## Screening crystals with the spinel structure for a chosen band gap

Let's find a crystal among 10 crystals with the spinel structure whose band gap is 2.9 eV, within 0.1 eV. We run VASP with B3LYP on one candidate at a time. Before any of this, the structures had already been relaxed with PBEsol.

The table below gives the mean atomic mass of each candidate, which we know in advance.

```
candidate  mean atomic mass (u)
MgIn2O4                    45.4
Ga2CdS4                    54.3
In2CdS4                    67.2
MgSc2O4                    25.5
MgRh2O4                    42.0
Cr2CdSe4                   76.0
MgGa2O4                    32.5
MgAl2O4                    20.3
Al2CdS4                    42.1
Sc2CdS4                    47.2
```

Among crystals with the spinel structure, earlier results show that a higher mean atomic mass mostly comes with a smaller band gap. This guides which candidate we try next. Starting with In2CdS4, the band gap is 2.6 eV. With the value below the target, Ga2CdS4 is tried next for its lower mean atomic mass of 54.3 u. The result is 2.8 eV. This result is close enough to 2.9 eV, which makes it the crystal we were after.